Which of 10 crystals of space group P4/nmm that contain germanium has a density of 11.79 g/cm³, within 0.20 g/cm³? The density is calculated for one candidate at a time with r2SCAN in VASP 6.6.1.

Below, each candidate appears with its known mean atomic mass.

| candidate | mean atomic mass (u) |
|---|---|
| Ge2SeS | 64.07 |
| ZrNiGe2 | 73.79 |
| LiBe2Ge2 | 34.04 |
| VPdGe | 76.66 |
| KLaGeO4 | 44.95 |
| TaPdGe | 120.00 |
| PdSiGe | 69.05 |
| NbPdGe | 90.65 |
| TiPdGe | 75.64 |
| CaBe2Ge2 | 40.67 |

For crystals of space group P4/nmm that contain germanium, earlier results point to a trend: a higher mean atomic mass mostly comes with a higher density. The choice of candidates follows it. The first candidate is NbPdGe, with a density of 9.01 g/cm³. Since the result is too low, the next candidate has a higher mean atomic mass. TaPdGe, with 120.00 u, gives 11.81 g/cm³. After two runs, TaPdGe gives 11.81 g/cm³, which meets the target.